The lattice parameter a of crystals of the CsCl type and the choice of a candidate

The search is for a crystal among 8 crystals of the CsCl type whose lattice parameter a is 3.03 Å, within 0.02 Å. Candidates are calculated one at a time with r2SCAN+rVV10 in the unnamed plane-wave code.

For all candidates, the mean atomic mass is known beforehand. It is listed below.

```
candidate,mean atomic mass (u)
AlRh,64.95
LiAg,57.41
TiCo,53.40
AlPd,66.70
GdAg,132.56
GaCo,64.33
HfPt,186.79
AlNi,42.84
```

Among crystals of the CsCl type, a higher mean atomic mass has mostly gone together with a larger lattice parameter a in earlier results, and the choice of candidates follows this trend. The first candidate is GaCo, whose lattice parameter a comes out as 2.84 Å. Since the value is too low, GdAg is chosen next for its higher mean atomic mass of 132.56 u. It yields 3.63 Å. A linear estimate from the last two results places the target near a mean atomic mass of 80.74 u. The closest remaining candidate is AlPd, at 66.70 u, which yields 3.04 Å. The result agrees with 3.03 Å within the tolerance, which identifies this crystal as the one sought.